# Tuning the band gap of Se (P3_121) by share of Se replaced by S

This search seeks the share of Se replaced by S for which Se (P3_121) has a band gap of 1.82 eV, with a tolerance of 0.07 eV. Each run is a PBE+D3(BJ) calculation performed in GPAW 26.7.0 with local orbitals. Calculations are available only at the following settings: 0, 33.3, 91.7 and 100 %.

The search begins at 91.7 %, where the result is 1.56 eV.

As the result falls short of the target and its dependence on the setting is not yet known, a second point is taken at 0 %, which gives 0.43 eV.

Since the last change led away from the target, 100 %, on the other side, is tried next and gives 1.78 eV.

With this result inside the tolerance, the search is complete after three runs.